For Lu2Si2O7 (C2/m), the biaxial strain in the (010) plane is to be found at which the volume per atom comes to 12.87 Å³ ± 0.02 Å³. Each setting is calculated with MACE-MPA-0 in MACE 0.3.16. The possible settings for a run are limited to -1, 0, +1 and +2 %, so the answer has to be found among these values.

At 0 %, the starting point, the calculation gives 12.73 Å³. So far the result is too low. It is known that stretching a crystal usually gives it more volume. The search therefore continues with +2 %, and the calculation returns 13.00 Å³. Assuming a straight-line dependence through the last two runs, the target would be met at about +1.0 %. At +1 %, the nearest available setting, the result is 12.86 Å³. The deviation from the target is now within the tolerance. The search therefore ends after three runs.

Each run mentioned above appears once in the table below, in the order of execution.

```
strain (%),volume per atom (Å³)
0,12.73
2,13.00
1,12.86
```